Out of 11 crystals that contain aluminium, we want one whose effective hole mass comes to 3.865 mₑ, with a tolerance of 0.060 mₑ. The effective hole mass is computed with SCAN in VASP 6.6.1, one candidate after another. We did not relax the structures with the same method. They had already been relaxed with PBEsol. We start from the band gap of each candidate, which earlier calculations provide. The table shows the values.

```
candidate	band gap (eV)
AlBPN (Pmc2_1)	0.981
Al3GaSb2As2 (Cmm2)	0.625
YSc2AlN4 (P1)	0.805
Al2O3 (C2/m)	5.384
AlGa5As6 (P31m)	0.861
Zn6AlGa2BN8 (P1)	1.008
ScAlGa2N4 (P-42m)	2.954
AlGa9In2N12 (P31m)	1.806
Al3In2As2P3 (R3m)	1.673
Al2BAsN4 (Cm)	0.930
AlGaSe3 (Cm)	1.040
```

We can use a trend from earlier results here. For crystals that contain aluminium, those with a larger band gap mostly also have a larger effective hole mass.

Our first candidate, AlGa5As6, gives an effective hole mass of 0.143 mₑ.

To bring the result up, we choose Al2O3, whose band gap of 5.384 eV is larger. Its result is 3.889 mₑ.

That matches the target within the tolerance, and the search ends with this crystal.